This search looks through 16 crystals of three elements for a mean nearest-neighbour distance of 2.480 Å, within 0.030 Å. I ran PBEsol+D3(BJ) calculations in GPAW 26.7.0 for one candidate after another. The candidates and their known mean atomic mass are as follows.

| candidate | structure | mean atomic mass (u) |
|---|---|---|
| Mg2PCl | R3m | 28.76 |
| GaInSe2 | P4/mmm | 85.62 |
| ZnCdSe2 | P3m1 | 83.93 |
| Zn3HgS4 | P3m1 | 65.62 |
| KLaS2 | R-3m | 60.53 |
| Cd3HgTe4 | P-43m | 131.03 |
| Al3Bi2As | P3m1 | 95.64 |
| BaClF | P4/nmm | 63.93 |
| Ag2AuSb | P-3m1 | 133.62 |
| AlGa2As3 | Imm2 | 65.20 |
| MgSiP2 | I-42d | 28.58 |
| Ga6AsP5 | Pmm2 | 54.01 |
| GaAlAs2 | P-4m2 | 61.64 |
| LiTlC | half-Heusler | 74.44 |
| ZnGeN2 | R3m | 41.51 |
| BaSr2Hg3 | P-3m1 | 152.39 |

To choose among the candidates, I rely on earlier results for crystals of three elements, which show that those with a higher mean atomic mass mostly have a larger mean nearest-neighbour distance.

I began with AlGa2As3, whose mean nearest-neighbour distance I calculated as 2.438 Å.

To bring the value up, I picked Zn3HgS4, with a higher mean atomic mass (65.62 u), and got 2.320 Å.

Contrary to the rule of thumb, Zn3HgS4 lies further from the target. The mean atomic mass is evidently not all that counts, and I went on with further candidates. Since the value falls short of the target, I took ZnCdSe2, whose mean atomic mass is higher at 83.93 u. The result was 2.465 Å.

With this result inside the tolerance, I have found the crystal, after three runs.